The goal is a mean nearest-neighbour distance of 1.9507 Å, within 0.0300 Å, among 12 crystals of three elements. We calculate candidates one by one with MACE-MPA-0 in MACE. For each candidate we already know the mean atomic mass, as listed below.

| candidate | structure | mean atomic mass (u) |
|---|---|---|
| LiFeO2 | R3m | 24 |
| CoNiSi | P6_3/mmc | 49 |
| Pb5Se3S2 | C2/m | 134 |
| CoNi2B3 | C2/m | 35 |
| MgZn5Te6 | Cm | 93 |
| CaPbO3 | I4/mcm | 59 |
| SiGeO4 | P2/c | 27 |
| K2PdC2 | P-3m1 | 42 |
| Ta3NbO10 | P4mm | 57 |
| Zn4TeS3 | Amm2 | 61 |
| La4Ni3O8 | I4/mmm | 57 |
| Zr6CO | P312 | 72 |

The choice of candidates follows earlier results for crystals of three elements, in which those with a higher mean atomic mass mostly show a larger mean nearest-neighbour distance.

First comes SiGeO4, with a result of 1.8011 Å. The result is too low. Next comes K2PdC2, whose mean atomic mass is higher at 42 u, and it yields 2.1194 Å. A straight line through the last two results puts the target at a mean atomic mass of about 34 u. Of the crystals left, CoNi2B3 comes nearest, with 35 u. It gives 1.9452 Å. This crystal matches the target of 1.9507 Å, and the search ends.